We look for the strain along [111] under uniaxial stress that brings the density of TaCo3 (Cu3Au type) to 12.90 g/cm³ (tolerance 0.02 g/cm³), calculating with r2SCAN in VASP. Calculations can be done at -3, -1.5, 0, +1.5 and +3 % and at no other setting.

Run one is at 0 % and yields 12.71 g/cm³. The value so far is too low. Since stretching a crystal usually lowers its density, the next setting to try is -1.5 %. It gives 12.81 g/cm³. Going by a straight line through the last two results, the target should be near -2.9 %. At -3 %, the nearest setting, we get 12.91 g/cm³. That matches 12.90 g/cm³ within the tolerance, so no more runs are needed.